Among 12 crystals that contain lanthanum, one is wanted with an elastic constant C44 of 24 GPa, give or take 3 GPa. The elastic constant C44 comes from SevenNet-l3i5 calculations in SevenNet, run for one candidate at a time. From earlier calculations, the candidates have the following values of mean nearest-neighbour distance.

\begin{tabular}{lr}
\hline
candidate & mean nearest-neighbour distance (Å) \\
\hline
La2In8Co (P4/mmm) & 3.076 \\
La2TiPbO6 (R-3) & 2.126 \\
La3ZrO (Pm-3m) & 2.752 \\
KLaTi2O6 (Fm-3m) & 2.129 \\
LaTa2CuO7 (I-4m2) & 2.036 \\
La3Pd2 (R-3) & 3.008 \\
La3ScGe3 (P-6m2) & 2.989 \\
LaLuAl2O6 (Fm-3m) & 2.029 \\
La2LuAlO6 (R-3) & 2.059 \\
La2O3 (P-4m2) & 2.420 \\
Na3CaLaSe4 (P-43m) & 2.877 \\
LaH2 (fluorite) & 2.449 \\
\hline
\end{tabular}

The choice here is guided by earlier results for crystals that contain lanthanum, where a larger mean nearest-neighbour distance has mostly come with a lower elastic constant C44.

The first crystal calculated is La2TiPbO6. Its elastic constant C44 is 31 GPa. Too high. Moving to a larger mean nearest-neighbour distance, the next choice is KLaTi2O6 (2.129 Å), which yields 94 GPa. Against the rule of thumb, KLaTi2O6 ends up further from the target. Clearly the mean nearest-neighbour distance is not the only thing that matters here, so the search continues. To bring the value down, a crystal with a larger mean nearest-neighbour distance is needed. Na3CaLaSe4, with a mean nearest-neighbour distance of 2.877 Å, gives 10 GPa. A linear estimate from the last two results points to a mean nearest-neighbour distance of about 2.752 Å. La3ZrO, at 2.752 Å, is the nearest of those left, and its result is 14 GPa. From a straight line through the last two points, the target corresponds to a mean nearest-neighbour distance of roughly 2.439 Å. Among the remaining crystals, LaH2 with 2.449 Å comes closest. It gives 25 GPa. This is the crystal that was being looked for, so the search ends here.